To find the biaxial strain in the (001) plane at which the mean nearest-neighbour distance of AlGa3P4 (Amm2) comes to 2.373 Å (within 0.002 Å), I ran PBE calculations in VASP 6.6.1. Runs were only possible at -2, -1, 0, +1 and +2 %, so the answer is limited to those points.

Starting at +2 %, the result is 2.399 Å.

Here the physics helps: stretching a crystal usually moves its atoms apart. With the current value too high, the search moves to 0 %, giving 2.382 Å.

The last two results, joined by a straight line, hit the target at roughly −1.1 %. So next is −1 %, giving 2.373 Å.

Close enough: the result is within tolerance, and three runs were needed in total.